To find the strain along [0001] under uniaxial stress that brings the maximum zone-centre phonon frequency without LO shift of Se (P3_121) to 197.08 cm⁻¹ (tolerance 0.40 cm⁻¹), we ran a series of PBE+D3(BJ) calculations in GPAW. Only the settings -1, 0, +1 and +2 % are accessible in the present set of runs.

At +1 %, the initial calculation yields 199.92 cm⁻¹. To establish a direction after this too-high value, we calculated at 0 %, obtaining 202.68 cm⁻¹. The linear estimate from the last two runs is about +2.0 %. Choosing the nearest setting, +2 %, gives 197.16 cm⁻¹. The result agrees with the target of 197.08 cm⁻¹ within the tolerance, so the search stopped here.

Below, each run discussed in this section is listed in the sequence in which it was made.

\begin{tabular}{lr}
\hline
strain (\%) & max. phonon at Γ, no LO shift (cm⁻¹) \\
\hline
1 & 199.92 \\
0 & 202.68 \\
2 & 197.16 \\
\hline
\end{tabular}